Let's find the strain along [001] under uniaxial stress at which the volume per atom of ZrC (rock salt) hits 12.573 Å³, within 0.020 Å³. We use CP2K with LDA for each run. The list of possible settings is short: 0, +1.5, +3 and +4.5 %. Nothing outside that list can be run.

First we try 0 %. The result is 12.441 Å³. The result is too low. It helps to recall that stretching a crystal usually gives it more volume. Following that, we try +3 %, which gives 12.687 Å³. A straight line through the last two runs reaches the target at about +1.6 %. The nearest setting we can use is +1.5 %, and it gives 12.563 Å³. That falls within the tolerance, so we are done.